## Finding the biaxial strain in the (001) plane at which CaS (rock salt) reaches a target static permittivity

Find the biaxial strain in the (001) plane at which CaS (rock salt) has a static permittivity of 12.55, within 0.06. The runs use PBE in Quantum ESPRESSO. The search is restricted to -1.5, -0.75, 0, +0.75 and +1.5 %, since no other settings can be run.

At 0 %, the first run gives 12.22. The value is below the target, but one point gives no direction. A second run at -0.75 % gives 11.97. By a straight line through the last two runs, the target lies at about +0.99 %. Running +0.75 %, the closest available, yields 12.59. The result meets the target 12.55 within the tolerance, so no further run is needed.